## Tuning the mean nearest-neighbour distance of Zr2Ir (I4/mcm) by biaxial strain in the (001) plane

At what biaxial strain in the (001) plane does the mean nearest-neighbour distance of Zr2Ir (I4/mcm) reach 2.821 Å, within 0.001 Å? Calculations with r2SCAN in VASP 6.6.1 were used to find out. Calculations are available only at the following settings: -0.5, 0, +0.5 and +1 %.

Starting from +0.5 %, the first result is 2.813 Å.
The value so far is too low. Since stretching a crystal usually moves its atoms apart, the next setting to try is +1 %, which gives 2.820 Å.
That is close enough to the target of 2.821 Å, and the search ends.